**Locating a chosen Debye temperature within crystals of space group P6_3/mmc**

To find which of 11 crystals of space group P6_3/mmc has a Debye temperature of 262.2 K within 20.0 K, I calculated the candidates one by one with PET-MAD-S 1.6 in UPET 0.3.1. The table below gives the known mean atomic mass for every candidate.

```
candidate  mean atomic mass (u)
HfTiSi                    84.81
LiBeAs                    30.29
LuAl3C3                   41.71
Hf4SiC3                   97.26
NaAuAs                    98.29
GaInSe3                   84.29
NaCuAs                    53.82
ScN                       29.48
NaAgAs                    68.59
AlInS3                    47.60
Pd                       106.42
```

In earlier results for crystals of space group P6_3/mmc, the ones whose mean atomic mass is higher mostly have a Debye temperature that is lower. This trend, which I apply only within crystals of space group P6_3/mmc, guided the choice.

The Debye temperature of NaAuAs, the first candidate, is 162.3 K.

The value is below the target. Moving to a lower mean atomic mass, I calculated GaInSe3, whose mean atomic mass is 84.29 u, and found 205.3 K.

A linear estimate from the last two points gives a mean atomic mass of about 65.76 u, so I chose NaAgAs, whose mean atomic mass of 68.59 u is the nearest among the remaining candidates. This gives 241.0 K.

From a linear estimate based on the last two results, the target corresponds to a mean atomic mass near 59.27 u. The closest remaining candidate is NaCuAs, with 53.82 u. Its result is 242.8 K.

With this result, the crystal meets the target value 262.2 K, and no further candidates were needed.